### Finding the biaxial strain in the (110) plane at which CaO (rock salt) reaches a target band gap

For CaO (rock salt), the biaxial strain in the (110) plane is sought at which the band gap comes to 5.77 eV, with a tolerance of 0.01 eV. Each run is an HSE12 calculation in the unnamed plane-wave code. Calculations are available only at -3.6, -2.4, -1.2 and 0 %.

Beginning at 0 %, the calculation returns 5.83 eV. A value that is too high at the extreme setting of the range leaves only one direction open. The search continued with -1.2 % and obtained 5.77 eV. The value falls within the tolerance, which ends the search after two runs.